The question for Cd3CoS4 (Amm2) is which share of S replaced by Se puts its lattice parameter c at 11.704 Å, allowing 0.030 Å either way. We find out with PBE calculations in VASP. Calculations were possible only at 0, 25, 50, 75 and 100 %.

The first run, at 50 %, gives 11.819 Å. The value is above the target. With only one run we cannot tell which direction helps, so we try 100 % as well, which gives 12.097 Å.

Drawing a straight line through the last two results, we expect the target at about 29 %. The nearest setting we can use is 25 %. It gives 11.687 Å. That is close enough to the target of 11.704 Å, and the search stops after three runs.

To keep track of them, the runs are listed here in the same order in which they were done.

| share replaced (%) | c (Å) |
|---|---|
| 50 | 11.819 |
| 100 | 12.097 |
| 25 | 11.687 |